We seek the biaxial strain in the (0001) plane at which AgSbTeSe (P3m1) has a volume per atom of 27.00 Å³, within 0.05 Å³. The calculations use PBE in CP2K. The search is limited to the settings -2, -1, 0, +1 and +2 %.

The first run is at 0 %. It gives 27.26 Å³.
The value so far is too high. We know that stretching a crystal usually gives it more volume. The next setting is therefore −1 %. It gives 26.99 Å³.
That lies within the tolerance. The search took two runs.